The question here is the biaxial strain in the (001) plane at which the strain normal to the plane of Li3AgH8N4 (I-4) comes to -1.6 %, within 0.2 %. It is answered by calculations with AM05 in SIESTA. Calculations can be done at -3, -1.5, +1.5 and +3 % and at no other setting.

A first calculation at +1.5 % yields -0.8 %. It is known that a crystal that is stretched in a plane usually gets thinner across it. With the current value too high, the search continues at +3 %, which yields -1.6 %. The result lies close enough to -1.6 %, so the search stops after two runs.